Calculations with GFN1-xTB in tblite locate the biaxial strain in the (11-20) plane that brings the minimum direct gap of Zr3PtS8 (R-3m) to 0.618 eV, within 0.005 eV. The crystal structures were relaxed beforehand with PBE. Results are available solely for -3, -2, -1 and 0 %.

Initially, at 0 %, the value is 0.724 eV. With the first run at the end of the range already too high, the remaining candidates lie on one side. Of these, −2 % comes next and gives 0.655 eV.

A straight line through the last two runs reaches the target at about −3.1 %, and the nearest available setting, −3 %, gives 0.615 eV. As this lies within the tolerance, no further runs are needed. The search took three runs.